# Selecting from chromium-doped crystals by substitution energy

Which of 13 chromium-doped crystals has a substitution energy of 0.49 eV, within 0.06 eV? The substitution energy is calculated with PBE in the unnamed plane-wave code, one candidate at a time. Known values of the distance to the site's neighbours, from earlier calculations, for each candidate:

<table>
<tr><th>candidate</th><th>crystal structure</th><th>defect</th><th>mean distance to neighbours (Å)</th></tr>
<tr><td>W</td><td>bcc</td><td>Cr-doped, cell of 32 atoms</td><td>2.72</td></tr>
<tr><td>Mo</td><td>bcc</td><td>Cr-doped, cell of 32 atoms</td><td>2.71</td></tr>
<tr><td>WSiC2</td><td>P6_3mc</td><td>Cr-doped, cell of 32 atoms</td><td>2.00</td></tr>
<tr><td>W2MoSi6</td><td>Fmmm</td><td>Cr-doped, cell of 27 atoms</td><td>2.58</td></tr>
<tr><td>Ba2MnO3</td><td>C2/c</td><td>Cr-doped, cell of 24 atoms</td><td>2.01</td></tr>
<tr><td>ScFeGe</td><td>P-62m</td><td>Cr-doped, cell of 27 atoms</td><td>2.59</td></tr>
<tr><td>MnSnO3</td><td>R-3</td><td>Cr-doped, cell of 40 atoms</td><td>2.01</td></tr>
<tr><td>V2CoNiSi2</td><td>P-4m2</td><td>Cr-doped, cell of 24 atoms</td><td>2.60</td></tr>
<tr><td>Ti6CN5</td><td>Cmmm</td><td>Cr-doped, cell of 24 atoms</td><td>2.11</td></tr>
<tr><td>MnPt3</td><td>Cu3Au type</td><td>Cr-doped, cell of 32 atoms</td><td>2.77</td></tr>
<tr><td>V2H</td><td>C2/m</td><td>Cr-doped, cell of 36 atoms</td><td>1.76</td></tr>
<tr><td>CdCuF4</td><td>I4/mcm</td><td>Cr-doped, cell of 24 atoms</td><td>1.93</td></tr>
<tr><td>SiGeO4</td><td>P2_1/c</td><td>Cr-doped, cell of 48 atoms</td><td>1.91</td></tr>
</table>

Among chromium-doped crystals, earlier results show that a larger distance to the site's neighbours mostly goes with a higher substitution energy, and the choice follows this.

With Cr-doped Mo as the starting point, the result is 0.33 eV.

Below target, so the search moves to a larger distance to the site's neighbours: Cr-doped MnPt3 at 2.77 Å gives 0.45 eV.

With a result matching 0.49 eV, this crystal is the one looked for. It took two runs.